## Choosing the number of layers that gives MoSe2 (P6_3/mmc) its target ionisation energy

The ionisation energy of MoSe2 (P6_3/mmc) is to be brought to 5.313 eV, within 0.020 eV, by choosing the number of layers. Each run is an LDA calculation in GPAW 26.7.0. The runs are restricted to 1, 2, 3 and 5 layers, and no other settings are available.

We start at 1 layer and obtain 5.572 eV. The first run, at the outermost setting, gave a value that is too high. With that, the search can only move in one direction. Next comes 3 layers, with a result of 5.218 eV. The target lies between the results at 1 layer and 3 layers, so we try 2 layers, in between. It gives 5.306 eV. This is within the tolerance of the target, so the search ends here.